Searching crystals of space group P4/mmm for a target formation energy

Goal: among 10 crystals of space group P4/mmm, one with a formation energy of -2.292 eV/atom, within 0.080 eV/atom. The formation energy is calculated per candidate with PBEsol in SIESTA 5.4.2.

For each candidate the mean nearest-neighbour distance is already known from previous calculations, as shown below.

| candidate | mean nearest-neighbour distance (Å) |
|---|---|
| MgTiPt2 | 2.7247 |
| Ti2TaAl3 | 2.7918 |
| TiNbC2 | 2.1920 |
| TiNbSn2O6 | 2.1206 |
| TiAlCo2 | 2.5005 |
| HfAlPd2 | 2.6842 |
| AgAuO | 2.2331 |
| NbCo2Ru | 2.6060 |
| ZrMoN2 | 2.2160 |
| Ba2VInO6 | 2.1311 |

Earlier results for crystals of space group P4/mmm suggest a rule. Those with a larger mean nearest-neighbour distance mostly show a higher formation energy, and this steers the choice.

Starting with ZrMoN2, we get -1.303 eV/atom.

The value is too high. TiNbSn2O6, with a smaller mean nearest-neighbour distance of 2.1206 Å, comes next and gives -2.261 eV/atom.

This is the crystal the search was looking for.